The task is to find which of 14 films with (110) faces has a work function of 4.216 eV, within 0.060 eV. The work function is computed with PBEsol in GPAW, one candidate at a time. The mean nearest-neighbour distances of the candidates, known from earlier calculations, are as follows:

```
candidate      crystal structure    film  mean nearest-neighbour distance (Å)
CoNiSi4(110)            I4_1/amd   7.6 Å                               2.3037
Al(110)                      fcc   9.9 Å                               2.7848
CoPtSiGe(110)               P4mm   4.6 Å                               2.3298
Co2NiGe(110)             Heusler   4.0 Å                               2.3863
In6CuAg(110)                C2/m   7.8 Å                               2.7058
Co3Pd(110)                  Pmmm   6.2 Å                               2.4192
AlGaCu(110)         half-Heusler  10.1 Å                               2.4802
TiAlCoRh(110)               P4mm   6.4 Å                               2.4752
GaFe3(110)                 Fm-3m   4.0 Å                               2.4081
Si2Sn(110)                I4/mmm  11.8 Å                               2.6331
ZrSi(110)                   Cmcm  14.0 Å                               2.5611
GaFe2Co3(110)             P4/mmm   6.0 Å                               2.3900
Pt2SiGe(110)                P4mm   4.9 Å                               2.4550
HfAl(110)                   Cmcm   6.2 Å                               2.7198
```

Among films with (110) faces, a larger mean nearest-neighbour distance has mostly gone with a smaller work function in earlier results, and this guides which candidate to try next. We start with CoNiSi4(110). It gives 5.050 eV. That is above the target, so the next candidate should have a larger mean nearest-neighbour distance: AlGaCu(110), whose mean nearest-neighbour distance is 2.4802 Å. It gives 4.630 eV. The last two results, joined by a straight line, indicate a mean nearest-neighbour distance of about 2.6542 Å. The next candidate is therefore Si2Sn(110), whose mean nearest-neighbour distance of 2.6331 Å is closest, and the calculation gives 4.218 eV. That meets the requirement, and this crystal is the one the search was after. The search took three runs.